We want to find the strain along [001] under uniaxial stress at which Mg2SiSnN4 (I-4) has a uniaxial stress of −1.433 GPa, to within 0.100 GPa, using LDA in CP2K 2026.2. Because runs can only be done at -1.6, -0.8, +0.8 and +1.6 %, the question has to be settled at one of these settings.

At +1.6 %, the first calculation yields 1.525 GPa. Our current value is too high. Physics points the way here: more stretching needs more tensile stress. Following that, we moved to +0.8 % and obtained 0.718 GPa. Fitting a straight line through the two most recent results gives about −1.33 %, and the nearest setting, −1.6 %, yields −1.386 GPa. This meets the tolerance, and the search is finished.